Our aim is to find the biaxial strain in the (001) plane at which CaZnSn2O4 (I4mm) has a strain normal to the plane of -3.052 %, within 0.300 %. To this end we carry out a series of PBE+D3(BJ) calculations in VASP. The calculations, however, can be carried out only at -2, -1, +1 and +2 %, so any answer has to come from among these settings.

The search opens with a run at +1 %, which gives -1.508 %. We know that a crystal that is stretched in a plane usually gets thinner across it. With the current value too high, this points us toward +2 %, and the run there gives -3.152 %. This meets the target of -3.052 % within the tolerance, which brings the search to an end. By interpolation between the runs, we can place the exact value of -3.052 % at roughly +1.94 %.